### Volume per atom of TiCo2Sn (Heusler) as a function of pressure, and where it meets the target

The task was to find, by calculation with PBE in VASP, the pressure at which TiCo2Sn (Heusler) has a volume per atom of 14.02 Å³ within 0.03 Å³. Keep in mind that we can run it at 0, 1.5, 3 and 4.5 GPa, and at no other setting.

The first setting tried was 1.5 GPa, and it gave 13.97 Å³.

Up to now the value is too low. It is known that pressure lowers the volume per atom. Following that, the search moves on to 0 GPa, where the result is 14.10 Å³.

Neither 0 GPa nor 1.5 GPa gives a result within the tolerance, although they are neighbouring settings and 14.02 Å³ lies between their results. Of the two, 1.5 GPa comes closest, at 13.97 Å³. Drawing a straight line between the two results puts the target at about 0.9 GPa.